## Picking one crystal from crystals of space group P-3m1 by its elastic constant C11

Using PET-OMat-S in UPET, candidates from 14 crystals of space group P-3m1 are calculated in turn to find an elastic constant C11 of 256.9 GPa, within 20.0 GPa. Known mean nearest-neighbour distance of the candidates, taken from earlier calculations:

| candidate | mean nearest-neighbour distance (Å) |
|---|---|
| CuPtSn2 | 2.6902 |
| Ba2LaAl3O9 | 2.1096 |
| Ni3Pd | 2.5163 |
| ZrTa2N3 | 2.2179 |
| Zr4Sn2CN | 2.4960 |
| ZrWN2 | 2.2303 |
| Hf4Sn2CN | 2.4619 |
| Ni6Cu2PdSn3 | 2.5498 |
| CoIr2Ru3 | 2.6388 |
| Mn3CdTe4 | 2.8901 |
| FeHgSb2 | 2.6918 |
| CdAuSn2 | 2.8715 |
| Ti4Sn2CN | 2.3306 |
| Ag5AuSn6 | 2.8700 |

In crystals of space group P-3m1, mean nearest-neighbour distance is a useful guide, since earlier results mostly pair a larger mean nearest-neighbour distance with a lower elastic constant C11.

Ni3Pd is calculated first and gives 291.2 GPa. The value lies above the target. A larger mean nearest-neighbour distance is called for, and Ni6Cu2PdSn3, at 2.5498 Å, gives 239.0 GPa. Found after two runs: this crystal is within the tolerance of the target value.